For PtS2 (CdI2 type), we look for the shear strain between [1-100] and [0001] at which the minimum direct gap equals 0.734 eV within 0.005 eV. Each run uses LDA in Elk 10.4.9. All structures enter these calculations after a prior relaxation with HSE06+D3. The calculations cover only the settings 0, +1.12, +2.25 and +3.38 %.

We start the search at 0 %, which gives 0.825 eV. An extreme setting starts the search, and its result exceeds the target. This leaves candidates on one side only. Among them, +2.25 % comes next and gives 0.774 eV. A straight line through the last two runs reaches the target at about +4.0 %. The nearest available setting is +3.38 %, and it gives 0.733 eV. The value falls within the tolerance, which concludes the search.